Choosing one of the crystals of four elements by its minimum direct gap

My aim was to find a crystal among 11 crystals of four elements with a minimum direct gap of 0.5 eV, allowing a deviation of 0.1 eV. Each candidate was calculated separately with r2SCAN in VASP. I started from earlier calculations of the mean nearest-neighbour distance, which I collected for all candidates in this table:

```
candidate          mean nearest-neighbour distance (Å)
Mg4ZnHgAs4 (P3m1)                                2.669
Zr2HfPb3S9 (P3m1)                                2.531
SrSc2TiO6 (R32)                                  1.968
CuBiNF (P3m1)                                    2.034
NaAsNCl (R3m)                                    2.363
LaAl2Bi5O12 (Cm)                                 2.013
TiIr2WO8 (Cmm2)                                  1.929
CsCSN (Pnma)                                     1.793
SiGeSn4N8 (Pm)                                   1.891
ScAl2GaO6 (P-3m1)                                1.901
Al4GaAsP4 (Cm)                                   2.375
```

I chose the next candidate based on earlier results for crystals of four elements, where a larger mean nearest-neighbour distance usually comes with a smaller minimum direct gap. The first candidate I calculated was SiGeSn4N8, and its minimum direct gap came out as 1.3 eV. This was too high, so I chose a crystal with a larger mean nearest-neighbour distance next: CuBiNF, whose mean nearest-neighbour distance is 2.034 Å. It gave 0.8 eV. Since the result was above the target, I moved to a larger mean nearest-neighbour distance and tried NaAsNCl (2.363 Å), which gave 2.0 eV. The result of NaAsNCl went against the trend I had assumed, which means the mean nearest-neighbour distance does not explain everything. I continued with the remaining candidates. Because the result was too high, I looked for a larger mean nearest-neighbour distance and chose Mg4ZnHgAs4 at 2.669 Å. I got 0.5 eV. That meets the target of 0.5 eV within the tolerance, so this is the crystal I wanted, found after four runs.